Calculations with PBEsol, run in VASP, are used here to find the strain along [001] under uniaxial stress that brings the mean nearest-neighbour distance of In2BSb3 (Imm2) to 2.473 Å within 0.001 Å. The search is confined to -2.4, -1.2, 0, +1.2 and +2.4 %, as these are the only settings at which runs can be made.

Starting at 0 %, the calculation gives 2.469 Å. The result so far is too low, and physics points the way: stretching a crystal usually moves its atoms apart. Moving accordingly to +2.4 % gives 2.476 Å. A linear estimate puts the target at about +1.4 %. With +1.2 % as the closest available setting, the calculation returns 2.473 Å. That meets the target within the tolerance, so no further runs are needed.

Laid out in order, the runs described above look like this.

```
strain (%),mean nearest-neighbour distance (Å)
0,2.469
2.4,2.476
1.2,2.473
```